## Locating the pressure that yields a desired volume per atom for Ta (bcc)

For Ta (bcc), we vary the pressure until the volume per atom matches 17.69 Å³ to within 0.02 Å³, calculated with PBEsol in SIESTA 5.4.2. Runs can be carried out only at 0, 1.5, 3 and 4.5 GPa, with no intermediate settings.

The search begins at 4.5 GPa, with a result of 17.34 Å³. 1.5 GPa is chosen next because the value is too low and pressure lowers the volume per atom. This run gives 17.57 Å³. The last two results, joined by a straight line, meet the target at roughly -0.1 GPa. At 0 GPa, the nearest setting, the calculation yields 17.70 Å³. This value falls inside the tolerance, which concludes the search.

The table below summarizes every run in chronological order.

```json
[
  {"pressure (GPa)": 4.5, "volume per atom (Å³)": 17.34},
  {"pressure (GPa)": 1.5, "volume per atom (Å³)": 17.57},
  {"pressure (GPa)": 0, "volume per atom (Å³)": 17.70}
]
```